The task is to find, among 13 crystals that contain hafnium, a crystal with a mean nearest-neighbour distance of 2.07 Å, give or take 0.03 Å. We compute the candidates one by one with revPBE in GPAW 26.7.0. The mean atomic mass of each candidate is already known:

| candidate | mean atomic mass (u) |
|---|---|
| HfO2 (I4_1/amd) | 70.16 |
| HfO2 (P4_2/nmc) | 70.16 |
| Hf3SiO8 (Cmmm) | 57.63 |
| Hf3AsPS3 (P-6) | 92.19 |
| HfN (NiAs type) | 96.25 |
| HfNiSn (half-Heusler) | 118.63 |
| HfSiO4 (Cmmm) | 45.10 |
| HfWC (P3m1) | 124.78 |
| HfWSi (I4mm) | 130.14 |
| HfTaMo2 (P4/mmm) | 137.84 |
| SrHfAl2O6 (P4/mmm) | 41.61 |
| Hf3P2S3 (P-62m) | 86.70 |
| HfTiB2 (Pmc2_1) | 61.99 |

Earlier results show a trend for crystals that contain hafnium. A higher mean atomic mass usually comes with a larger mean nearest-neighbour distance. We choose candidates with this in mind.

The search begins with HfN. The result is 2.29 Å. Since the result is too high, the next candidate has a lower mean atomic mass: HfO2 (I4_1/amd), at 70.16 u, giving 2.09 Å. This is the crystal we wanted. We stop here.